The task is to find, among 13 films that contain titanium, one whose density of states near the Fermi level is 0.511 states/eV per atom, within 0.030 states/eV per atom. I calculate candidates one by one with PBEsol in VASP.

The table below lists the mean nearest-neighbour distance of each candidate from earlier calculations.

```
candidate	crystal structure	film	mean nearest-neighbour distance (Å)
Ti2Mo2CN(100)	Imm2	8.4 Å	2.0184
TiCoSi(010)	Pnma	5.5 Å	2.3433
Ti3Al2Ga(100)	C2/m	8.4 Å	2.7476
Ti2GaSeS2(100)	C2	7.1 Å	2.4161
ZrTiN2(10-10)	R-3m	3.6 Å	2.0495
Ti2AlRu(110)	P4/mmm	6.6 Å	2.6106
Ti6AlPb(0001)	–	10 Å, Al at the surface	2.7469
HfTiCN(110)	P4/mmm	6.7 Å	2.1423
TiOF(0001)	R-3m	17.3 Å	2.0872
TiPdSi2(100)	Pmn2_1	9.8 Å	2.4860
TiCuRuW(110)	P4mm	6.6 Å	2.5275
TiAl2(001)	Cmcm	7.5 Å	2.7061
TiNiSi4(11-20)	R-3m	3.6 Å	2.3001
```

Among films that contain titanium, a larger mean nearest-neighbour distance mostly goes with a higher density of states near the Fermi level, according to earlier results. That guides which candidate I try.

First comes Ti2GaSeS2(100). Its density of states near the Fermi level is 0.665 states/eV per atom. That is too high, so I take a crystal with a smaller mean nearest-neighbour distance next: TiNiSi4(11-20), whose mean nearest-neighbour distance is 2.3001 Å. It gives 0.491 states/eV per atom. It falls within the tolerance, so this crystal is the one, found after two runs.